For Se (C2/m), the pressure is varied until the lattice parameter c equals 5.111 Å within 0.002 Å. Each run is a PBE+D3 calculation in CP2K 2026.2. Only the settings 0, 0.5, 1 and 2 GPa can be run.

A first calculation at 2 GPa returns 5.075 Å. The current value is too low. Since pressure usually shortens the lattice parameters, the next run uses 1 GPa. It gives 5.098 Å. From a straight line through the two latest results, the target falls at roughly 0.43 GPa. The closest available setting is 0.5 GPa. It yields 5.100 Å. Correct direction, insufficient step. Next: 0 GPa. Result: 5.111 Å. This is within tolerance of the target, and the search ends.